The share of S replaced by Se at which Zn2CdHgS4 (Pm) reaches a target density

To find the share of S replaced by Se giving Zn2CdHgS4 (Pm) a density of 5.8 g/cm³ (tolerance 0.1 g/cm³), a series of LDA calculations was carried out in CP2K 2026.2. Runs can be carried out at 0, 25, 50, 75 and 100 %, and nowhere in between.

The first run, at 50 %, gives 6.0 g/cm³. Too high, but with only one point the direction is unclear. A second run at 75 % gives 6.2 g/cm³.

A linear estimate from the last two runs puts the target at roughly 25 %. The closest setting available is 25 %, and it gives 5.8 g/cm³. The result is within the tolerance, and no further runs are needed.